The question for NaNO2 (Imm2) is at which thickness of a film with (110) faces its band gap reaches 2.800 eV, within 0.020 eV. We answer it with r2SCAN calculations in VASP. Keep in mind that the calculations can only be done at 6.1, 9.1, 12.1 and 15.2 Å.

We start at 6.1 Å and get 3.106 eV. Too high at the very first setting, which was already at the edge of the range. So the search can only continue on one side, and 9.1 Å is the next stop. It returns 2.866 eV. Right direction, not enough distance. The next run is further on, at 12.1 Å, and gives 2.811 eV. That is inside the tolerance, so the search stops here after three runs.